Screening lanthanum-doped crystals by change in volume per atom

Sought is a crystal among 11 lanthanum-doped crystals whose change in volume per atom lies within 0.300 % of 4.422 %. Calculations use PBEsol in Quantum ESPRESSO, one candidate after another.

For each candidate, earlier calculations provide the distance to the site's neighbours:

| candidate | crystal structure | defect | mean distance to neighbours (Å) |
|---|---|---|---|
| Ba2SiTe4 | P2_1/m | La-doped, cell of 28 atoms | 3.3340 |
| BaH2 | Pnma | La-doped, cell of 24 atoms | 2.4839 |
| BaSrVSbO6 | F-43m | La-doped, cell of 40 atoms | 2.7546 |
| BaSnO3 | cubic perovskite | La-doped, cell of 40 atoms | 2.8126 |
| CdO | wurtzite | La-doped, cell of 36 atoms | 2.2972 |
| YB6 | Pm-3m | La-doped, cell of 28 atoms | 3.0054 |
| Mg2ZrO4 | Imma | La-doped, cell of 28 atoms | 2.3077 |
| BaCu2S2 | I4/mmm | La-doped, cell of 25 atoms | 3.1229 |
| MgZn2O3 | P3m1 | La-doped, cell of 36 atoms | 2.2905 |
| Sr3Ti2O7 | I4/mmm | La-doped, cell of 48 atoms | 2.7046 |
| SrCd2As2 | P-3m1 | La-doped, +1.2% biaxial strain in the (0001) plane, cell of 30 atoms | 3.0991 |

For lanthanum-doped crystals, earlier results suggest that a larger distance to the site's neighbours mostly comes with a smaller change in volume per atom. The candidates are picked with this in mind. First comes La-doped CdO. Its change in volume per atom is 0.815 %. That is too low, so a crystal with a smaller distance to the site's neighbours comes next: La-doped MgZn2O3, with a distance to the site's neighbours of 2.2905 Å. It gives 4.377 %. The search therefore ends here, after two runs, with the crystal that reaches 4.422 %.